**Crystals of four elements screened for a target minimum direct gap**

A crystal with a minimum direct gap of 0.516 eV (tolerance 0.100 eV) is sought among 10 crystals of four elements. Each candidate is calculated in turn, using PBE in the unnamed plane-wave code.

Known mean atomic masses of the candidates:

\begin{tabular}{lrr}
\hline
candidate & structure & mean atomic mass (u) \\
\hline
Mg2ZnCd4S7 & R-3m & 56.3 \\
BaCdPF & P4/nmm & 74.9 \\
Sr2NbAlO6 & P4/mmm & 39.1 \\
Cd2AgCCl & P4/mmm & 76.0 \\
Cd6TeSe2S3 & Cm & 88.0 \\
Ba3ZrSn2O9 & P-3m1 & 59.0 \\
Sr2HfSnO6 & Fm-3m & 56.8 \\
Ba2ScTaO6 & P4/mmm & 59.7 \\
CsLiMoO4 & F-43m & 42.8 \\
ScAlGaN3 & C2/c & 30.6 \\
\hline
\end{tabular}

Earlier results for crystals of four elements show that those with a higher mean atomic mass mostly have a smaller minimum direct gap. This trend, which holds for crystals of four elements, was used to guide the choice. Cd2AgCCl is calculated first: 0.684 eV. Too high. Next is Cd6TeSe2S3, whose mean atomic mass is higher (88.0 u). Result: 0.444 eV. The crystal sought is therefore this one. No further candidates were examined.